The task: find the pressure at which Cu3Ag3Sn2 (P4mm) has a density of 8.95 g/cm³, give or take 0.04 g/cm³. Each trial is a PBE calculation run in the unnamed plane-wave code. Keep in mind that results can be obtained for 0, 2.5, 5 and 10 GPa only, so those are the settings we can check.

We start at 2.5 GPa. The result is 9.23 g/cm³. The current value is too high, and pressure raises the density. Both together point to 0 GPa as the next setting. Running it gives 8.97 g/cm³. That is close enough to the target of 8.95 g/cm³, and we can stop.